Among 9 crystals of space group Cm that contain phosphorus, we look for one that reaches a transverse speed of sound of 3.28 km/s, within 0.04 km/s, calculating each candidate with PBE in VASP.

Earlier calculations give the mean nearest-neighbour distance of each candidate, as the following table lists.

```
candidate,mean nearest-neighbour distance (Å)
Al5GaAs4P2,2.426
Al2Ga2SbAs2P,2.463
Al4GaAsP4,2.393
AlGa2P2N,2.097
Al3Ga2InP6,2.393
Al4As3P,2.434
Al2InAsP2,2.435
Ga4SbAsP2,2.435
Al4SbAs2P,2.458
```

The choice follows a trend from earlier results for crystals of space group Cm that contain phosphorus: those with a larger mean nearest-neighbour distance mostly have a lower transverse speed of sound.

For Al4As3P, the first candidate, the calculated transverse speed of sound is 3.55 km/s. Too high, so we pick a crystal with a larger mean nearest-neighbour distance, namely Al2Ga2SbAs2P at 2.463 Å. It yields 3.01 km/s. A linear estimate gives a mean nearest-neighbour distance of about 2.449 Å. Al4SbAs2P comes nearest among the remaining candidates, with 2.458 Å, and its result is 3.29 km/s. The crystal thus fulfils the condition, and the search ends after three runs.